The task is to find the pressure at which MoO2 (P4_2/mnm) has a volume per atom of 11.339 Å³, within 0.020 Å³. For this, calculations are made with PBE in the unnamed code. It should be kept in mind that runs are possible at 0, 3, 6 and 9 GPa and at no other settings.

At 0 GPa, the first run gives 11.611 Å³.

A value that is too high has been obtained. As pressure lowers the volume per atom, the next run is made at 6 GPa. This run yields 11.326 Å³.

This is within the tolerance, so the search is complete.

For exactly 11.339 Å³, a setting of about 5.73 GPa would be needed, if the runs are interpolated.